## Finding a target formation energy among crystals of four elements

This search goes through 11 crystals of four elements to find a formation energy of −0.44 eV/atom, within 0.09 eV/atom. We calculate the formation energy with PBEsol in VASP for one crystal at a time.

Earlier calculations provide the following values of the volume per atom for the candidates.

| candidate | structure | volume per atom (Å³) |
|---|---|---|
| ZrHfSe2O2 | Pmm2 | 19.5 |
| TaVP2O10 | Cm | 12.3 |
| SrMg2InSn | I4mm | 27.3 |
| HfSi2SnO8 | Imm2 | 10.1 |
| CdPbAsP | P-4 | 28.0 |
| Mg4In8SbAs3 | Cm | 24.7 |
| SrAgTeF | P4/nmm | 21.8 |
| Cs2LiSbI6 | Fm-3m | 41.0 |
| TaBiSb2O10 | Amm2 | 17.2 |
| ZnCdAsBr | R3m | 28.2 |
| Cs2ZrPCl | P-6m2 | 38.9 |

Earlier results for crystals of four elements show that those with a larger volume per atom mostly have a higher formation energy, and this guides the choice of the next candidate. The search starts with TaBiSb2O10, whose formation energy comes out as −1.43 eV/atom. A larger volume per atom should raise the value, so we try SrMg2InSn (27.3 Å³) and find −0.42 eV/atom. That matches the target of −0.44 eV/atom, and the search stops after two runs.